**Finding the pressure at which MnNi (CsCl type) attains a chosen mean nearest-neighbour distance**

Using MEAM in LAMMPS, I searched for the pressure at which the calculated mean nearest-neighbour distance of MnNi (CsCl type) equals 2.4558 Å to within 0.0030 Å. Calculations can be carried out only at the following settings: 0, 4, 8 and 16 GPa.

The initial calculation at 16 GPa resulted in 2.4061 Å.

The value obtained so far was too low. Since pressure usually brings the atoms closer together, I chose 8 GPa as the next setting, which gave 2.4374 Å.

A straight line through the last two runs reaches the target at about 3.3 GPa. The nearest available setting is 4 GPa, which gave 2.4554 Å.

The result agrees with the target within the tolerance, and the search was complete after three runs.